In this part I wanted to find out at which pressure the mean nearest-neighbour distance of MgAl2SnO6 (R32) reaches 1.8936 Å, within 0.0020 Å. To answer this I ran calculations with rigid-ion Morse in LAMMPS. Runs were possible only at 0, 4, 8 and 12 GPa, so I had to choose from these values.

The first calculation was at 0 GPa, and the result was 1.9139 Å. The value so far was too high. Since pressure usually brings the atoms closer together, I moved to 4 GPa, which gave 1.9029 Å. I drew a straight line through my last two results, which crosses the target near 7.4 GPa. The nearest setting available was 8 GPa, giving 1.8929 Å. The result is within the tolerance, which ended the search after three runs.